Which of 12 crystals that contain nitrogen has a minimum direct gap of 5.359 eV, within 0.100 eV? We calculate the minimum direct gap one candidate at a time with HSE06 in VASP. The structures come from a prior relaxation with PBE.

The table below lists the known mean atomic mass of each candidate.

```
candidate         mean atomic mass (u)
GaIn5N6 (P3m1)                      61
YScGaN3 (P3m1)                      41
ScGaN2 (Pna2_1)                     36
GaN (wurtzite)                      42
ScBN2 (P3m1)                        21
YSc2InN4 (P4mm)                     44
AlN (wurtzite)                      20
Y2InN3 (Immm)                       56
Hf2GeN4 (P2_1/m)                    69
GaIn2BN4 (Pm)                       46
YAl2GaN4 (P3m1)                     34
Sc3InN4 (P4/mmm)                    38
```

For crystals that contain nitrogen, earlier results link a higher mean atomic mass mostly to a smaller minimum direct gap. We pick candidates with this in mind.

GaIn5N6 comes first. Its minimum direct gap is 0.733 eV. The result falls short of the target. Next comes AlN, whose mean atomic mass is lower at 20 u, and it yields 5.377 eV. The result satisfies the target 5.359 eV, so the search ends here. It takes two runs.